The pressure is varied for AlGa2BN4 (Cm). The aim is a density of 4.02 g/cm³, with a tolerance of 0.03 g/cm³. The unnamed code computes each run with rVV10. The available settings are 0, 1.5, 3, 4.5 and 6 GPa. No others can be used.

The first run is at 1.5 GPa. It gives 3.85 g/cm³. The value so far is too low. We know that pressure raises the density. The next setting is therefore 4.5 GPa. It gives 4.18 g/cm³. A linear estimate puts the target at about 3.0 GPa. The closest setting we can use is 3 GPa. This yields 4.03 g/cm³. The target of 4.02 g/cm³ is met within the tolerance. The search stops here.

Each run described above appears once in the next table. The rows follow the order of the calculations.

| pressure (GPa) | density (g/cm³) |
|---|---|
| 1.5 | 3.85 |
| 4.5 | 4.18 |
| 3 | 4.03 |